For NbMoN2 (P3m1), the pressure is sought at which the lattice parameter a equals 3.0364 Å within 0.0040 Å. The search uses PET-MAD-S 1.6 as implemented in UPET. Runs may be carried out at 0, 4, 8 and 12 GPa, and at no other settings.

A first calculation at 0 GPa returns 3.0922 Å. It is known that pressure usually shortens the lattice parameters. With the present value too high, the search therefore moves to 4 GPa, which returns 3.0682 Å. A straight line through the last two runs reaches the target at about 9.3 GPa. The nearest available setting is 8 GPa, which gives 3.0455 Å. The step helped but fell short, and so 12 GPa, beyond it, is tried next. It gives 3.0241 Å. Linear interpolation between the results for 8 GPa and 12 GPa reaches the target of 3.0364 Å at about 9.7 GPa, which is not an available setting. Neither neighbour lies within tolerance, and the nearer result is that of 8 GPa, at 3.0455 Å.